The lattice parameter b of GaB2PN2 (Cm) depends on the pressure. We look for the pressure at which it equals 2.90 Å, within 0.01 Å. All runs use rev-vdW-DF2 in VASP. Only the settings 0, 5, 10 and 15 GPa are available for the calculations.

A first calculation at 0 GPa yields 2.95 Å. The value so far is too high. We know that pressure usually shortens the lattice parameters. This tells us which side to search. The next setting is 10 GPa, and it gives 2.90 Å. That is close enough to 2.90 Å. No further run is needed.